This section seeks, among 10 crystals of space group P3m1 that contain gold, a crystal whose Fermi velocity equals 9.714 ×10⁵ m/s to within 0.090 ×10⁵ m/s, with each candidate calculated in turn using PBEsol as implemented in the unnamed code.

The table below gives the mean nearest-neighbour distance of the candidates, taken from earlier calculations.

```json
[
  {"candidate": "InAuPdGe", "mean nearest-neighbour distance (Å)": 2.63},
  {"candidate": "InAgAuPd", "mean nearest-neighbour distance (Å)": 2.69},
  {"candidate": "InCuAu2", "mean nearest-neighbour distance (Å)": 2.71},
  {"candidate": "NiAuSnSb", "mean nearest-neighbour distance (Å)": 2.63},
  {"candidate": "Al2CuAu", "mean nearest-neighbour distance (Å)": 2.60},
  {"candidate": "InAgAuSn", "mean nearest-neighbour distance (Å)": 2.80},
  {"candidate": "Ag2AuSn", "mean nearest-neighbour distance (Å)": 2.87},
  {"candidate": "InCuAuSb", "mean nearest-neighbour distance (Å)": 2.67},
  {"candidate": "InAuPdSb", "mean nearest-neighbour distance (Å)": 2.74},
  {"candidate": "InAgAuSb", "mean nearest-neighbour distance (Å)": 2.79}
]
```

The choice of candidates is guided by earlier results for crystals of space group P3m1 that contain gold, in which the Fermi velocity is mostly higher where the mean nearest-neighbour distance is larger. Starting with InAgAuSn, the calculation gives a Fermi velocity of 10.576 ×10⁵ m/s. The result lies above the target, so the next candidate should have a smaller mean nearest-neighbour distance. This is InCuAu2, whose mean nearest-neighbour distance is 2.71 Å, and it yields 9.682 ×10⁵ m/s. The search therefore ends with this crystal, which matches the target of 9.714 ×10⁵ m/s after two runs.